Screening crystals of space group P4/mmm by shear modulus

Which of 10 crystals of space group P4/mmm reaches a shear modulus of 97.2 GPa, within 6.0 GPa? We answer by computing candidates in turn with LDA in the unnamed code.

Earlier calculations give the formation energy of each candidate, as listed below.

```
candidate  formation energy (eV/atom)
TlAg                           0.1633
Sr2TiNbO6                     -3.3972
Mn6ZnGeC2                     -0.0773
LaLuAl2O6                     -3.5935
CsPbBr2Cl                     -1.5506
SrSn2PbO6                     -2.0901
Sr2TiBiO6                     -2.6900
LaScAl2O6                     -3.4719
HfTiN2                        -2.0908
LiAg                          -0.2201
```

Previous results on crystals of space group P4/mmm indicate that the shear modulus is mostly lower where the formation energy is higher. The search relies on this trend.

We compute LaLuAl2O6 first and obtain 147.8 GPa. The value lies above the target, so we move to a higher formation energy. HfTiN2 has -2.0908 eV/atom and gives 190.1 GPa. HfTiN2 departs from the expected trend. Its result lies further from the target. Other factors besides the formation energy must matter. Since the value is above the target, we try TlAg, with a higher formation energy of 0.1633 eV/atom. This gives 4.2 GPa. The result undershoots. A lower formation energy should help, so we take SrSn2PbO6 (-2.0901 eV/atom). It returns 96.3 GPa. This lies within the tolerance, so this crystal is the one looked for.